The question is at which biaxial strain in the (0001) plane the mean nearest-neighbour distance of Zn2TeSe (P3m1) reaches 2.506 Å, within 0.001 Å, and PBEsol calculations in GPAW are used to find it. Keep in mind that the available settings are limited to 0, +1, +2 and +3 %.

The first run, at 0 %, gives 2.487 Å. At this point the result is too low. We know that stretching a crystal usually moves its atoms apart, so the search moves to +1 %, and that run gives 2.497 Å.

From a straight line through the last two runs, the target should be met at around +1.9 %. The closest setting is +2 %, and it gives 2.506 Å. The run at +2 % gives 2.506 Å, which satisfies the target, and the search ends after three runs.